For Y2AlInN4 (P3m1), the biaxial strain in the (0001) plane is sought at which the band gap equals 1.141 eV within 0.005 eV. The search uses PBEsol as implemented in GPAW 26.7.0. The available runs are restricted to -1, -0.5, 0, +0.5 and +1 %.

At −1 %, the starting point, the result is 1.169 eV. The first run was made at one end of the range of settings, and its value came out too high. Only settings on one side of it therefore remain, so 0 % was run next, giving 1.143 eV. That lies within tolerance of the target of 1.141 eV, and the search stops after two runs.